The aim is to find the biaxial strain in the (0001) plane at which Co (hcp) reaches a volume per atom of 10.135 Å³, to within 0.030 Å³. We use PBEsol calculations, run in VASP. We can only run the calculation at -1.2, 0, +1.2 and +2.4 %.

At +2.4 %, the first run gives 10.693 Å³. So far the result is too high. We know that stretching a crystal usually gives it more volume, and that points the search toward +1.2 %. The run with +1.2 % gave 10.512 Å³. From a straight line through the two latest points, the target should lie near -1.3 %. At -1.2 %, the nearest available setting, we get 10.153 Å³. That is within the tolerance, so the search stops here.